It was to be found which of 12 crystals of four elements reaches a formation energy of -0.401 eV/atom, within 0.090 eV/atom. For this, the candidates were calculated one at a time with PBEsol, using VASP. The volume per atom of each candidate is known from earlier calculations and is listed below.

\begin{tabular}{lrr}
\hline
candidate & structure & volume per atom (Å³) \\
\hline
Co2NiRuSi8 & Cm & 13.2 \\
Zr2WMo3N6 & P3m1 & 10.5 \\
GaSbTe2Se & Imm2 & 26.5 \\
YSbTeSe & R3m & 28.5 \\
Zr2NbSnO8 & P-4m2 & 11.1 \\
NaMn3CrO8 & P-1 & 12.2 \\
TaSi2BiO8 & I-4m2 & 11.5 \\
Li3Co2CuO6 & C2/m & 8.2 \\
Al3In2As2P3 & R3m & 23.3 \\
ZrNbNi2Si4 & Pmmm & 13.9 \\
CuCNO & P6\_3mc & 11.9 \\
CsZnPS4 & I-4 & 29.1 \\
\hline
\end{tabular}

The candidates were chosen with the help of earlier results for crystals of four elements, in which a larger volume per atom mostly goes together with a higher formation energy.

First, Co2NiRuSi8 was calculated, with a result of -0.502 eV/atom.

Too low, so the search moved to a larger volume per atom, choosing ZrNbNi2Si4 at 13.9 Å³. It gave -0.327 eV/atom.

A value of -0.327 eV/atom was obtained for ZrNbNi2Si4, which meets the target of -0.401 eV/atom. Two runs were needed in all.